Among 9 crystals that contain titanium, we search for one whose volume per atom is 21.3 Å³ within 0.4 Å³. The candidates are calculated one by one with r2SCAN, using VASP 6.6.1. Each candidate's mean atomic mass is already available and is shown in the table.

```
candidate	structure	mean atomic mass (u)
HfTiTe4	Cmmm	122.79
TiTaCo9W	P3m1	78.59
TiGeO4	P-4m2	30.75
Zr2HfTiS2O6	C2	47.41
TiZn2Pd	Heusler	71.26
ZrTiAl4O10	Amm2	25.44
Ti2GePbO6	P4mm	47.16
Ti2PdPtSi4	Pm	63.70
TiSnPbC	P3m1	96.45
```

In crystals that contain titanium, as earlier results show, the volume per atom is mostly larger when the mean atomic mass is higher. This served as our guide in the search.

1. The search begins with TiGeO4. Its volume per atom is 9.9 Å³.
2. Too low, so we move to a higher mean atomic mass. The candidate TiTaCo9W has 78.59 u and gives 11.4 Å³.
3. To bring the value up, we take HfTiTe4, which has a higher mean atomic mass (122.79 u). This gives 30.6 Å³.
4. The next candidate is chosen with a straight line through the last two results, which meets the target at a mean atomic mass of about 101.38 u. This is closest to TiSnPbC (96.45 u), which gives 21.2 Å³.

That matches the target of 21.3 Å³, and the search stops after four runs.